The target is an elastic constant C11 of 217.88 GPa, with a tolerance of 10.00 GPa. There are 13 crystals of space group R3m to choose from. We calculate them one at a time, with PET-MAD-S 1.6 in UPET.

We already know the mean nearest-neighbour distance for every candidate from earlier calculations. Here they are.

| candidate | mean nearest-neighbour distance (Å) |
|---|---|
| AlSbP2 | 2.42 |
| ZrGe2N4 | 1.97 |
| ZrSi3GeSnN8 | 1.91 |
| Al4GeC2 | 2.11 |
| Hg2NF | 2.24 |
| Ga5SbAsP3 | 2.40 |
| Si2Ge3Sn2C | 2.30 |
| AlGa4Sb5 | 2.66 |
| Zn5TeSe2S2 | 2.40 |
| CoPtSeO | 2.06 |
| AlAuN2 | 1.95 |
| Al5In2As5P2 | 2.45 |
| HgSnN2 | 2.10 |

Earlier results for crystals of space group R3m show a trend. Those with a larger mean nearest-neighbour distance mostly have a lower elastic constant C11. We use this to guide our choice. First we calculate AlSbP2. The result is 102.97 GPa. The result is below what we want. We turn to Al4GeC2, which has a smaller mean nearest-neighbour distance of 2.11 Å. Its calculation gives 191.65 GPa. A linear estimate from the last two results places the target near a mean nearest-neighbour distance of 2.02 Å. The closest remaining candidate is CoPtSeO, at 2.06 Å, giving 213.86 GPa. Here we have found the crystal we were looking for. No more candidates need checking.